### Which share of Ga replaced by Al gives GaN (zinc blende) the lattice parameter a we want

Using LDA in ABINIT, we look for the share of Ga replaced by Al at which GaN (zinc blende) reaches a lattice parameter a of 4.45 Å, allowing 0.01 Å either way. The available settings are 0, 25, 50, 75 and 100 %, and no others can be run.

Our first run is at 25 %, with a result of 4.42 Å. The value is too low, but one run does not show the direction. We try 50 % next and get 4.39 Å.

That moved away from the target, so we switch to the other side and try 0 %. The result is 4.45 Å. That lands within the tolerance, so we are done after three runs.